Using the unnamed code and PBEsol, we look for the biaxial strain in the (110) plane at which the calculated density of Mn2Al (I4/mmm) equals 6.71 g/cm³, allowing a deviation of 0.01 g/cm³. For this task, the runs have been set up at -1, -0.5, 0, +0.5 and +1 % and at no other settings.

As a starting point we take −1 %, and the result is 6.85 g/cm³. Since the value is too high and stretching a crystal usually lowers its density, there is no need to test settings on the other side. The next run, at −0.5 %, produces 6.80 g/cm³. The linear estimate based on the last two runs is about +0.40 %. Since +0.5 % is the nearest setting we have, we run there and find 6.71 g/cm³. This meets the target of 6.71 g/cm³ within the tolerance, and the search is complete.